Calculations with PET-OMat-S in UPET locate the pressure that brings the lattice parameter c of ZrTi2Si2Ge (Cmmm) to 11.2698 Å, within 0.0060 Å. The computed data cover only the settings 0, 5, 10 and 15 GPa.

At 5 GPa the result is 11.3406 Å.

It is known that pressure usually shortens the lattice parameters. As the value obtained so far is too high, 15 GPa is chosen next and yields 11.2670 Å.

The target of 11.2698 Å is thus met within the tolerance.